### Lattice parameter c of ScAlGa2N4 (P3m1) as a function of share of Ga replaced by B

At which share of Ga replaced by B does ScAlGa2N4 (P3m1) reach a lattice parameter c of 10.16 Å, within 0.07 Å? Runs with r2SCAN in the unnamed code answer this. Runs are possible only at 0, 16.7, 66.7, 83.3 and 100 %.

The first calculation, at 66.7 %, returns 9.94 Å. Too low, and the direction is not yet known. Second run at 100 %: 9.71 Å. A straight line through the last two runs reaches the target near 35 %. Nearest available setting 16.7 % gives 10.31 Å. Result of the search: no setting fits. The neighbours 16.7 % and 66.7 % bracket 10.16 Å, but both lie outside the tolerance. Closest is 16.7 % with 10.31 Å. A straight line through both results crosses 10.16 Å at roughly 37 %.